There are 9 crystals of space group R-3m that contain oxygen to choose from. We want one whose Young's modulus is 61.7 GPa, within 5.0 GPa, and we calculate one candidate at a time with SevenNet-0 in SevenNet. The formation energy of each candidate has been calculated before. These results are collected below.

```
candidate    formation energy (eV/atom)
KAsO2                           -1.0464
Mg2Sc3GaO8                      -3.0097
CaTa4Sn3O14                     -2.4626
KBiO2                           -1.3560
Zr2CO                           -1.7672
Mg4Zn3O7                        -2.1343
KSbO2                           -1.2720
Mg2Ti3GaO8                      -2.6883
K2ZnS2O6                        -1.5884
```

A trend from earlier results guides the choice. Among crystals of space group R-3m that contain oxygen, those whose formation energy is higher mostly have a Young's modulus that is lower. Our first calculation is for Mg2Sc3GaO8. The Young's modulus is 169.5 GPa. Too high. To bring the value down, we move to a higher formation energy. The next candidate is K2ZnS2O6 with -1.5884 eV/atom, and it gives 60.2 GPa. That is close enough to 61.7 GPa, and the search ends with this crystal.